**Screening crystals that contain copper for a target minimum optical phonon frequency**

The target is a minimum optical phonon frequency of 49 cm⁻¹, within 4 cm⁻¹, among 13 crystals that contain copper. The minimum optical phonon frequency is obtained for one candidate at a time from PET-OMat-S calculations in UPET. The following table lists the bulk modulus of the candidates, taken from earlier calculations.

| candidate | structure | bulk modulus (GPa) |
|---|---|---|
| Li2NiCuO4 | I-4m2 | 120.9 |
| K4CuP2 | R-3m | 17.1 |
| Zn2CuAuGe2 | R3m | 85.1 |
| Al2Cu2Pt | C2/m | 146.6 |
| GaCuS2 | P4/mmm | 86.0 |
| In2Ni2Cu | P3m1 | 102.8 |
| CuO | wurtzite | 135.8 |
| Cu3N | ReO3 type | 122.6 |
| TaGaCu4O8 | I-4m2 | 71.4 |
| CuAg2Sn | Pmm2 | 81.0 |
| Ni2CuAuSn2 | P-3m1 | 119.3 |
| Cs2CuPbBr6 | Fm-3m | 23.9 |
| AlCo2Cu2 | Imm2 | 154.5 |

Within crystals that contain copper, earlier results show a higher minimum optical phonon frequency mostly accompanying a higher bulk modulus, which guides the selection.

Starting with AlCo2Cu2, the calculation gives a minimum optical phonon frequency of 134 cm⁻¹. This is too high, so a crystal with a lower bulk modulus is taken next: CuAg2Sn, whose bulk modulus is 81.0 GPa. It gives 48 cm⁻¹. Having reached the target after two runs, the search ends with this crystal.